This search finds the biaxial strain in the (11-20) plane for which the in-plane stress of Ti2Nb3N5 (R-3m) equals -5.73 GPa within 0.50 GPa. Calculations: PBE, the unnamed code. The search is limited to -1, -0.5, +0.5 and +1 %. Runs at other settings are not possible.

At +1 %, the first run gives 5.13 GPa. The value so far is too high. Since more stretching needs more tensile stress, the next setting is +0.5 %. It gives 2.64 GPa. A straight line through the last two points gives about -1.18 %. The nearest available setting is -1 %. It yields -5.64 GPa. That matches -5.73 GPa within the tolerance, and the search is done.